This search covers 13 films that contain titanium, and the aim is a density of states near the Fermi level of 1.468 states/eV per atom within 0.040 states/eV per atom. Candidates are calculated one by one with PBEsol in VASP 6.6.1. From earlier calculations, the mean nearest-neighbour distances of the candidates are as follows.

| candidate | crystal structure | film | mean nearest-neighbour distance (Å) |
|---|---|---|---|
| Ti2TaMo3(010) | Cmmm | 4.6 Å | 2.57 |
| TiPdSi2(010) | Pmc2_1 | 9.5 Å | 2.41 |
| Ti3Al2Ga(100) | C2/m | 4.2 Å | 2.68 |
| TiN(001) | rock salt | 16.8 Å | 2.07 |
| TiTa2N3(001) | I4/mmm | 6.5 Å | 2.09 |
| TiTaNbC3(110) | I4mm | 8.8 Å | 2.11 |
| HfTi2N3(010) | C2/c | 4.6 Å | 2.08 |
| Ti2Mo2CN(100) | Imm2 | 6.3 Å | 2.01 |
| Ti3Pb(0001) | P6_3/mmc | 9.5 Å | 2.78 |
| TiNbSi4(001) | C2/m | 21.5 Å | 2.48 |
| TiAl4Ni(010) | Amm2 | 7.8 Å | 2.54 |
| TiSbO3(11-20) | R3m | 8.5 Å | 1.92 |
| TiNbAl6(010) | C2/m | 7.6 Å | 2.68 |

For films that contain titanium, earlier results point to a link: a larger mean nearest-neighbour distance usually comes with a higher density of states near the Fermi level. The search uses this as a guide.

1. The search opens with TiN(001), which gives 0.410 states/eV per atom.
2. With the result too low, Ti3Pb(0001) is chosen for its larger mean nearest-neighbour distance of 2.78 Å. It yields 1.540 states/eV per atom.
3. The value lies above the target, so the search turns to a smaller mean nearest-neighbour distance and takes Ti3Al2Ga(100), at 2.68 Å. This gives 1.471 states/eV per atom.

Here the search stops, since this crystal meets the target within the tolerance.